**The minimum direct gap of crystals of four elements: a search for a wanted value**

Using GPAW with LDA, we calculate the minimum direct gap of 12 crystals of four elements one at a time, until one reaches 2.64 eV within 0.10 eV. Before these calculations, the structures were relaxed with a different method, PBEsol. Each candidate comes with a known mean atomic mass, listed here.

```
candidate           mean atomic mass (u)
MgAlGaO4 (Imma)                       26
Al4Ga3As5P2 (Cm)                      54
Ba2TaBiSe6 (Fm-3m)                   114
Ba2ZrTiO6 (P4/mmm)                    51
Ba2BiSbO6 (C2/m)                      70
CdPb2Te2S (P-3m1)                    136
Li2NbBiO6 (R3)                        41
ScAl2GaO6 (Cm)                        26
TiZn2SnO6 (R3)                        39
Si2GeSnO8 (Pmmm)                      31
RbLiMgF4 (P4/mmm)                     28
AlGa2As2P (P3m1)                      58
```

For crystals of four elements, earlier results suggest a simple trend: the mean atomic mass and the minimum direct gap tend to move in opposite directions, so a higher mean atomic mass mostly means a smaller minimum direct gap. We let this trend guide the search. For Ba2TaBiSe6, the first crystal we calculate, the minimum direct gap is 0.50 eV. That lies below the target, so we look for a lower mean atomic mass. The choice is Ba2BiSbO6, whose mean atomic mass is 70 u, and the result is 2.63 eV. The result lies within the tolerance, which makes this the crystal sought. No further candidates need to be checked.